Searching crystals that contain lithium for a target minimum direct gap

Among 14 crystals that contain lithium, we look for a minimum direct gap of 3.26 eV, with a tolerance of 0.20 eV. The minimum direct gap is calculated with HSE06 in VASP, one crystal after another. Earlier calculations give the mean nearest-neighbour distance for every candidate, as listed here.

| candidate | mean nearest-neighbour distance (Å) |
|---|---|
| LiNbO3 (P4mm) | 1.91 |
| Li6I3N (P-3m1) | 2.47 |
| RbLiS (P4/nmm) | 2.80 |
| Li3TaO4 (I-43m) | 1.97 |
| LiLuRhSb (F-43m) | 2.83 |
| Li2Ga2TeS3 (C2) | 2.37 |
| Li6PBrO5 (F-43m) | 1.85 |
| Li2CdSnS4 (I-42m) | 2.43 |
| KLiMgTe2 (I-4m2) | 3.01 |
| Li6PClO5 (F-43m) | 1.85 |
| LiGaHg2Te4 (I-4) | 2.70 |
| KLiCdTe2 (I-4m2) | 3.05 |
| LiCdAgSiSe4 (I-4) | 2.41 |
| LiMg2AlSe4 (I-42m) | 2.46 |

In earlier results for crystals that contain lithium, a larger mean nearest-neighbour distance usually came with a smaller minimum direct gap. The search makes use of this.

1. We start with Li3TaO4, which gives 6.08 eV.
2. This is too high, so we go to a crystal with a larger mean nearest-neighbour distance: Li6I3N, whose mean nearest-neighbour distance is 2.47 Å. It gives 3.15 eV.

This crystal meets the target of 3.26 eV, so the search stops after two runs.